**Volume per atom of MnFeNi5Pt (P4/mmm) as a function of biaxial strain in the (100) plane**

Question: at which biaxial strain in the (100) plane does the volume per atom of MnFeNi5Pt (P4/mmm) reach 11.62 Å³, within 0.02 Å³? Answered by calculations with PET-OMat-S in UPET 0.3.1. Runs can be made only at -3, -2, -1 and 0 %.

Run 1 (0 %): 11.83 Å³. The value is too high. Given that stretching a crystal usually gives it more volume, the appropriate next setting is -2 %. The run with -2 % gives 11.52 Å³. A straight line through the last two runs reaches the target at about -1.4 %. The nearest available setting is -1 %, which gives 11.62 Å³. This is within the tolerance, and the search ends.